# Isotopically pure lattice thermal conductivity at 300 K of crystals that contain gallium: search for a target value

Which of 9 crystals that contain gallium has an isotopically pure lattice thermal conductivity at 300 K of 83 W/(m K), within 2 W/(m K)? Candidates were calculated one at a time with r2SCAN in the unnamed plane-wave code.

Each candidate's mean atomic mass, known beforehand, is given in the table below.

```
candidate	mean atomic mass (u)
GaAlAs2 (P-4m2)	61.64
AlGa2In2N5 (I-4m2)	46.61
Ga3In2N5 (I-4m2)	50.88
AlGa5As2P4 (P3m1)	54.11
GaInN2 (Pmc2_1)	53.14
AlGa2InP4 (P3m1)	50.64
Al3GaSb4 (R3m)	79.71
Ga6Sb2AsP3 (P3m1)	69.14
GaN (wurtzite)	41.87
```

The choice was guided by earlier results for crystals that contain gallium, in which a higher mean atomic mass mostly went with a lower isotopically pure lattice thermal conductivity at 300 K.

The first candidate was AlGa2InP4, with an isotopically pure lattice thermal conductivity at 300 K of 42 W/(m K).

This was too low, so a crystal with a lower mean atomic mass came next: AlGa2In2N5, whose mean atomic mass was 46.61 u. It gave 83 W/(m K).

Its result matched 83 W/(m K) within the tolerance, which made it the crystal looked for.